### Finding the pressure that gives ZrHf2TiO8 (Pmm2) a target lattice parameter a

Task: find the pressure at which the lattice parameter a of ZrHf2TiO8 (Pmm2) reaches 3.4804 Å, within 0.0010 Å. Each run calculates the lattice parameter a with LDA in VASP 6.6.1. Each run must use one of the following settings: 0, 1.5, 3 and 4.5 GPa.

A first run at 0 GPa yields 3.4937 Å.
With the value too high, the search moves toward 1.5 GPa because pressure usually shortens the lattice parameters. That run gives 3.4883 Å.
The linear estimate from the last two runs is about 3.7 GPa. The next run uses the nearest available setting, 3 GPa, and gives 3.4838 Å.
The last two runs give a linear estimate of about 4.1 GPa, so the next run is at 4.5 GPa, the nearest available setting. It gives 3.4776 Å.
Neither of the neighbouring settings 3 GPa and 4.5 GPa gives a result within the tolerance, although 3.4804 Å lies between their results. The nearer result is that of 4.5 GPa, 3.4776 Å. The target would be reached at about 3.8 GPa on a straight line between them.